We want the biaxial strain in the (001) plane that brings the in-plane stress of ZrNi4As2 (P4_2/mnm) to 2.1 GPa, give or take 0.5 GPa. Calculations with PBEsol, run in VASP, are used to find it. The set-up allows -2, -1, +1 and +2 % only, so any answer has to come from one of these.

The first run, at -1 %, gives -2.7 GPa.

Current result too low. Physically, more stretching needs more tensile stress. That points towards +1 %, which returns 2.4 GPa.

Inside the tolerance, so no further runs are needed. Two runs in all.

For the record, interpolation gives about +0.88 % as the setting for exactly 2.1 GPa.